We want to find the strain along a shortest lattice vector under uniaxial stress at which Sc2Te3 (single layer) has a maximum zone-centre phonon frequency without LO shift of 244.3 cm⁻¹, to within 0.4 cm⁻¹. The calculations use PBE in VASP. In this set of calculations, runs are possible at -2, -1, 0, +1 and +2 % and nowhere in between.

Our first calculation is at 0 %, and it gives 242.4 cm⁻¹. The value is too low, and one run alone does not show the direction, so we add a run at +2 %. Result: 238.8 cm⁻¹. Going by a straight line through the two latest runs, the target sits at about -1.1 %. We run at -1 % and obtain 244.5 cm⁻¹. This lands close enough to 244.3 cm⁻¹, and we stop.